The lattice parameter a of AlBN2 (P3m1) as a function of pressure

The question is which pressure gives AlBN2 (P3m1) a lattice parameter a of 2.6732 Å, within 0.0010 Å. Runs at several settings with PBE+D3(BJ) in VASP 6.6.1 answer it. For reference, the available settings are 0, 1.5, 3 and 4.5 GPa, and no others.

We begin at 3 GPa, which gives 2.6806 Å. It is known that pressure usually shortens the lattice parameters. With the current value too high, the next setting to try is 4.5 GPa, which yields 2.6735 Å. This lies within the tolerance, so the search ends after two runs.